### A target product of resistivity and mean free path among elemental crystals

Which of 9 elemental crystals reaches a product of resistivity and mean free path of 8.8 ×10⁻¹⁶ Ω m², within 0.2 ×10⁻¹⁶ Ω m²? We answer by computing candidates in turn with rVV10 in VASP. For each candidate, the Fermi velocity is known from previous calculations. These values are shown below.

| candidate | mean Fermi velocity (×10⁵ m/s) |
|---|---|
| Au (fcc) | 13.058 |
| Rh (fcc) | 5.633 |
| Na (bcc) | 10.910 |
| Ir (fcc) | 7.300 |
| Tc (fcc) | 6.501 |
| Fe (fcc) | 3.760 |
| Li (fcc) | 7.909 |
| W (bcc) | 7.791 |
| Re (fcc) | 7.029 |

In earlier results for elemental crystals, a higher Fermi velocity usually accompanies a larger product of resistivity and mean free path. Candidates are chosen with this in mind.

1. The search begins with Ir. Its product of resistivity and mean free path is 3.8 ×10⁻¹⁶ Ω m².
2. The value lies below the target, so we move to a higher Fermi velocity. Au has 13.058 ×10⁵ m/s and gives 8.9 ×10⁻¹⁶ Ω m².

The search is complete after two runs, as this crystal meets the target within the tolerance.